The question is which of 12 crystals of space group Pm-3n has a density of 12.0 g/cm³, within 0.6 g/cm³. The density is calculated for one candidate at a time with LDA in the unnamed plane-wave code. Each candidate comes with a known mean atomic mass, listed here.

| candidate | mean atomic mass (u) |
|---|---|
| LaPd3S4 | 73 |
| Na | 23 |
| Mn | 55 |
| Be | 9 |
| Te | 128 |
| Cu | 64 |
| B | 11 |
| Sc | 45 |
| Zn | 65 |
| Ni | 59 |
| Ta3Sb | 166 |
| Ta | 181 |

Among crystals of space group Pm-3n, earlier results indicate that a higher mean atomic mass usually goes with a higher density. That trend is used to guide the search.

1. For the first candidate, LaPd3S4, the calculated density is 6.7 g/cm³.
2. That is too low, so the next candidate should have a mean atomic mass that is higher: Te, with 128 u. It gives 7.8 g/cm³.
3. The value falls short, so the next choice is Ta, whose mean atomic mass of 181 u is higher. Its result is 17.0 g/cm³.
4. The last two results, joined by a straight line, suggest a mean atomic mass of about 152 u. That makes Ta3Sb the next choice, with 166 u, and it returns 15.7 g/cm³.

Unfortunately this one ends without a hit. Every result so far, read together with the rule that steered the search, points to a mean atomic mass between 128 u and 166 u, and none of the candidates we haven't tried yet lies in that range. For the record, Ta3Sb came closest to 12.0 g/cm³ with 15.7 g/cm³.